Using VASP and r2SCAN, a series of runs was performed on PtRu (P4/mmm) to locate the biaxial strain in the (001) plane at which its maximum zone-centre phonon frequency without LO shift equals 198 cm⁻¹ within 1 cm⁻¹. Results can be obtained at -1.6, -0.8, 0, +0.8 and +1.6 %, but not at intermediate or further settings.

At 0 %, the initial calculation yields 205 cm⁻¹. The value is too high. To establish which way to move, a further run is made at +0.8 %, with the result 202 cm⁻¹. From a linear estimate based on the last two runs, about +1.87 % is expected to give the target. The calculation is therefore run at +1.6 % and returns 198 cm⁻¹. This result is close enough to the target, within the stated tolerance, and the search ends at this point.